### Identification of a crystal with a given shear modulus among crystals that contain tantalum

This entry searches 10 crystals that contain tantalum for a shear modulus of 87 GPa, allowing a deviation of 3 GPa. Each candidate is calculated separately with PET-OMat-S in UPET. Previous calculations have established the volume per atom of all candidates. The values are collected in the table that follows.

| candidate | structure | volume per atom (Å³) |
|---|---|---|
| Ta2MnCrW2 | C2/m | 15.5 |
| Ba2TaRuO6 | P4/mmm | 13.8 |
| Ta4WMo3N8 | C2/m | 10.5 |
| TaNb3 | Fm-3m | 18.3 |
| TiTa2Co9 | Cmmm | 11.8 |
| Sr2TaVO6 | P4/mmm | 13.0 |
| TiTa2NbCo8 | P3m1 | 12.5 |
| Ta3WMo2N6 | P3 | 11.2 |
| TaNbCN | Pmma | 11.0 |
| Ta6AlSiC4 | P-6m2 | 13.2 |

Within crystals that contain tantalum, earlier calculations show that a lower shear modulus mostly accompanies a larger volume per atom. Candidates are chosen with this in mind.

TaNb3 is calculated first and gives 11 GPa.

This is too low, so a crystal with a smaller volume per atom is taken next: Ta2MnCrW2, whose volume per atom is 15.5 Å³. It gives 78 GPa.

As the result falls short of the target, the next candidate should have a smaller volume per atom. Ba2TaRuO6, with 13.8 Å³, gives 88 GPa.

This value agrees with the target of 87 GPa within the tolerance, so this crystal is the one sought.